The aim is to identify which of 11 crystals of space group R3 has a Debye temperature of 188.1 K, within 10.0 K. The Debye temperature is calculated for one candidate at a time with PET-OMat-S in UPET.

The table below lists the mean nearest-neighbour distance of the candidates, as determined in earlier calculations.

| candidate | mean nearest-neighbour distance (Å) |
|---|---|
| Fe3SeO6 | 1.9601 |
| MgCdWGeO6 | 2.0005 |
| MnRu3Ge4 | 2.4632 |
| MgTi2CoO6 | 1.9178 |
| Al4NiAg3 | 2.5633 |
| CrFe3O6 | 1.9901 |
| Al5Cu5Ru2 | 2.5326 |
| Sc2TiBiO6 | 2.0529 |
| CdFeCoSb2P6O24 | 1.6145 |
| Ru4Ge3Sn | 2.5075 |
| Ni3SO6 | 1.7973 |

The choice of candidates is guided by earlier results for crystals of space group R3, in which a larger mean nearest-neighbour distance mostly goes with a lower Debye temperature.

A first calculation for Sc2TiBiO6 gave a Debye temperature of 401.8 K. To bring the value down, the search moved to a larger mean nearest-neighbour distance: Al4NiAg3, with 2.5633 Å, gave 181.1 K. The target of 188.1 K is thereby met within the tolerance, and this crystal is identified as the one sought.